## CoNiSi2 (Pmn2_1): volume per atom controlled by biaxial strain in the (100) plane

We look for the biaxial strain in the (100) plane that brings the volume per atom of CoNiSi2 (Pmn2_1) to 12.01 Å³, within 0.01 Å³, using PET-OMat-S calculations in UPET. The accessible settings are limited to -2, -1, 0, +1 and +2 %.

A first run at 0 % yields 11.93 Å³. So far the value is too low, and stretching a crystal usually gives it more volume. Hence the next run uses +1 %. Result: 11.98 Å³. Drawing a straight line through the last two results puts the target near +1.6 %. The run at +2 %, the nearest setting, gives 12.02 Å³. The target 12.01 Å³ is met within the tolerance, and the search ends.